# Adjustment of share of Pd replaced by Ni to meet a lattice parameter c specification for YAlPd (P-62m)

Target: a lattice parameter c of 3.931 Å for YAlPd (P-62m), within 0.010 Å. The setting varied is share of Pd replaced by Ni, and the lattice parameter c is calculated with MACE-MPA-0 using MACE 0.3.16. Only the following settings can be checked: 0, 33.3, 66.7 and 100 %.

First, at 0 %: 4.028 Å. Run one was made at the end of the range and returned too high a value. That leaves settings on one side only. 33.3 % comes next and gives 3.969 Å.

Drawing a straight line through the last two results puts the target near 55 %. At 66.7 %, the nearest setting available, the result is 3.899 Å. The search ends without a match. The target of 3.931 Å lies between the results for 33.3 % and 66.7 %, two neighbouring settings, but neither is within tolerance. The closest is 66.7 %, with 3.899 Å. A straight line between the two results reaches the target at about 51 %.